Screening crystals of space group Fm-3m for a target value of the density of states near the Fermi level

Among 17 crystals of space group Fm-3m, one is sought whose density of states near the Fermi level equals 1.37 states/eV per atom within 0.05 states/eV per atom. The candidates are calculated one after the other with PBE in FLEUR. The geometries used here come from a relaxation carried out beforehand with PBEsol. The mean atomic mass is known for every candidate and is given in the following table.

| candidate | mean atomic mass (u) |
|---|---|
| Li3Hg | 55 |
| Pt7Sb | 186 |
| Fe3Pd | 68 |
| Ba2TaRuO6 | 65 |
| Fe3Ni | 57 |
| SrRu2PbO6 | 59 |
| Sr2FeCoO6 | 39 |
| Sr2TiReO6 | 51 |
| YH3 | 23 |
| V3Si | 45 |
| Li3Pb | 57 |
| Ba2CdOsC6 | 65 |
| Cs2AlAgH6 | 41 |
| V2SnPbO6 | 52 |
| Mn3Ga | 59 |
| Li3Au | 54 |
| BaSr3 | 100 |

Among crystals of space group Fm-3m, a higher mean atomic mass has in earlier results mostly gone with a higher density of states near the Fermi level, and the search is guided accordingly.

The search begins with V3Si. Its density of states near the Fermi level is calculated to be 1.22 states/eV per atom. As the value falls short of the target, the next candidate should have a higher mean atomic mass. This is Fe3Ni, at 57 u, which gives 1.16 states/eV per atom. The rule of thumb fails for Fe3Ni, whose result moved away from the target. The mean atomic mass is thus not decisive on its own, and further candidates are calculated. Since the value is too low, a candidate with a higher mean atomic mass is chosen, namely Fe3Pd (68 u). The calculation gives 0.95 states/eV per atom. The value for Fe3Pd departs from the target, contrary to expectation from the mean atomic mass. Other factors evidently play a part. The search proceeds. To raise the result, the search moves to a higher mean atomic mass: BaSr3, with 100 u, gives 1.38 states/eV per atom. The result matches the target of 1.37 states/eV per atom within the tolerance, so this crystal is the one looked for, found after four runs.